Selecting by minimum direct gap among crystals that contain nitrogen

In this section I look among 12 crystals that contain nitrogen for one whose minimum direct gap is 2.420 eV, to within 0.090 eV. Each candidate was calculated in turn with LDA, using ABINIT 10.8.3. From earlier calculations, the volume per atom of each candidate is already known. I list these values in the following table.

```
candidate	structure	volume per atom (Å³)
GaAlN2	P3m1	10.61
ScAlB2N4	P3m1	8.73
Mg3AsN	Pm-3m	14.40
GaInN2	I-42d	12.88
AlBN2	P-4m2	7.85
InAlN2	R-3m	10.13
BN	P6_3/mmc	8.75
AlBN2	R-3m	6.61
ScAlGaN3	P3m1	9.36
LiMgN	half-Heusler	9.81
Mg3PN	Pm-3m	13.88
BNO4	I-4	7.74
```

In earlier results for crystals that contain nitrogen, the volume per atom and the minimum direct gap have mostly moved in opposite directions, a larger volume per atom going with a smaller minimum direct gap. I follow this trend in picking the next candidate.

1. For Mg3AsN, the first candidate, I obtain 1.592 eV.
2. This is too low, so I turned to a crystal with a smaller volume per atom: GaInN2, whose volume per atom is 12.88 Å³. It gives 0.633 eV.
3. The result for GaInN2 moved away from the target, contrary to the rule of thumb, so the volume per atom is evidently not all that matters. I continue the search nonetheless. As the value is too low, I went on to InAlN2, whose volume per atom of 10.13 Å³ is smaller. The calculation gives 2.360 eV.

I stop here, since this crystal meets the target of 2.420 eV.